The question here is which share of Zr replaced by Sn gives Ba2SrZr3O9 (P-3m1) a volume per atom of 14.212 Å³, within 0.050 Å³. We calculate the volume per atom with rigid-ion Morse, using LAMMPS 22 Jul 2025. For this question, the available settings are 0, 33.3, 66.7 and 100 %, and we cannot compute any values in between.

We start at 0 % and obtain 14.645 Å³. I start at one end of the range, and the result is too high. This leaves settings on one side only. With 66.7 %, the value becomes 14.111 Å³. The target lies between the results at 0 % and 66.7 %, so we run next at 33.3 %, between the two. This gives 14.375 Å³. The target of 14.212 Å³ lies between the results for 33.3 % and 66.7 %, two neighbouring settings, but neither result falls within the tolerance. The closest is 66.7 %, with 14.111 Å³. A straight line between the two results reaches the target at about 54 %.